Finding the biaxial strain in the (0001) plane at which AlN (wurtzite) reaches a target band gap

The aim is to find the biaxial strain in the (0001) plane at which AlN (wurtzite) has a band gap of 4.229 eV, within 0.020 eV. Each run is a PBE calculation in Elk 10.4.9. All calculations start from structures previously relaxed with PBEsol. Runs are possible at -0.5, 0, +0.5 and +1 % only.

A first calculation at 0 % yields 4.185 eV. This is under the target. A second point is needed to see which way to move, so the next run is at +0.5 %: 4.083 eV. The last step went in the wrong direction, so the next run is at -0.5 %, on the other side. It gives 4.288 eV. The target, 4.229 eV, lies between the results for -0.5 % and 0 %, which are adjacent settings. Both miss the tolerance. Closest: 0 % (4.185 eV). A straight line between the two points gives about -0.21 %.